The lattice parameter b of Mg5Al3 (C2) is to be brought to 8.6297 Å, within 0.0030 Å, by choice of the share of Mg replaced by Cd. Runs at several settings are calculated with PET-MAD-S 1.6 in UPET 0.3.1. The runs are restricted to 0, 5, 10 and 20 %.

First, 10 % is tried. This gives 8.6010 Å. The result is too low, and the direction cannot be told from a single run. At 20 %, 8.5630 Å is then found. Going this way led away from the target, so 5 % is calculated instead, with 8.6125 Å as the result. The last step went the right way but not far enough, so 0 % is tried next. It gives 8.6315 Å. The result lies close enough to the target, and no further runs are needed. In total, four runs were made. Between the runs, interpolation gives about 0.47 % for exactly 8.6297 Å.

The runs are summarised below in the order in which they were made.

| share replaced (%) | b (Å) |
|---|---|
| 10 | 8.6010 |
| 20 | 8.5630 |
| 5 | 8.6125 |
| 0 | 8.6315 |